## Strain along [110] under uniaxial stress as a handle on the mean nearest-neighbour distance of ZrTiPb2O6 (P4mm)

For ZrTiPb2O6 (P4mm), the task is to tune the strain along [110] under uniaxial stress until the mean nearest-neighbour distance is 2.0456 Å to within 0.0006 Å. The calculations were done with CHGNet 0.3.0 in the chgnet package. Runs are limited to -1, -0.5, 0, +0.5 and +1 %, and no other settings are available.

The first run, at -0.5 %, gives 2.0530 Å.

The value so far is too high. Since stretching a crystal usually moves its atoms apart, the next setting to try is -1 %, which gave 2.0454 Å.

This one is inside the tolerance, which ends the search.